Using VASP and r2SCAN, we look for the biaxial strain in the (100) plane at which the calculated minimum direct gap of LuNbSi2O8 (I-4m2) equals 3.221 eV, allowing a deviation of 0.010 eV. The structures entering these calculations come from an earlier relaxation with PBEsol. For this task, the runs have been set up at 0, +1.2, +2.4 and +3.6 % and at no other settings.

We begin with a run at 0 %, which gives 3.406 eV. Since the first run already sat at an end of the range and came out too high, the search can only move the other way. +2.4 % gives 3.227 eV. This lies within the tolerance of the target, so the search ends here.